Here is our question. At which pressure does the volume per atom of Ba2CuTe3 (P-6) reach 38.306 Å³, within 1.000 Å³? We answer it with PBEsol calculations in VASP. Only the following settings can be chosen for a run: 0, 2, 4, 6 and 8 GPa.

We begin at 6 GPa. The first run gives 35.272 Å³. The current value is too low. Here the physics helps, since pressure lowers the volume per atom. The next setting is therefore 2 GPa. It gives 43.435 Å³. A straight line through the two latest points crosses the target at roughly 4.5 GPa. So we go to 4 GPa, the nearest setting. This gives 40.681 Å³. No setting hits the target this time. The neighbours 4 GPa and 6 GPa give results on either side of 38.306 Å³. Neither is within the tolerance. The nearer one is 4 GPa, at 40.681 Å³. If we join the two results with a straight line, it reaches the target at about 4.9 GPa.